To find the pressure that gives OsO2 (rutile) a lattice parameter a of 4.4142 Å (within 0.0040 Å), we ran a series of PBEsol calculations in VASP. For this question, the choice is limited to 0, 5, 10 and 15 GPa, since those are the only settings at which runs are possible.

At 0 GPa, the result is 4.4716 Å. At this point the result is too high. It is known that pressure usually shortens the lattice parameters. Following that, the next run uses 5 GPa, and the value there is 4.4415 Å. Fitting a straight line to the last two runs gives about 9.5 GPa. The nearest available setting, 10 GPa, yields 4.4132 Å. This is acceptably close to the target of 4.4142 Å, so the search is complete.